For YNbZnPt (Pm), the biaxial strain in the (001) plane is sought at which the volume per atom comes to 19.553 Å³, with a tolerance of 0.020 Å³. Each run is a PBE calculation in VASP 6.6.1. Calculations are available only at -1, -0.5, 0, +0.5 and +1 %.

The search starts at −1 %, where the result is 19.368 Å³.

So far the value is too low. It is known that stretching a crystal usually gives it more volume. The next run accordingly used −0.5 % and obtained 19.454 Å³.

A straight line through the previous two results crosses the target at about +0.08 %. Taking the nearest available setting, 0 %, yields 19.544 Å³.

With this result inside the tolerance, the search is complete.